Which thickness of a hydrogen-capped film with (001) faces gives Sn (diamond) an electron affinity of 3.900 eV, within 0.030 eV, is the question here, and calculations with PBE in GPAW settle it. Only the settings 5, 6.6, 8.3 and 10 Å enter the calculations, so the answer must come from among them.

At 8.3 Å, the first calculation yields 4.272 eV. We need a second point to find the direction, as the result is too high. At 6.6 Å, the calculation yields 4.082 eV. Still short of the target after a step in the right direction, the search proceeds to 5 Å and finds 3.910 eV. This meets the target of 3.900 eV within the tolerance, so no further runs are needed.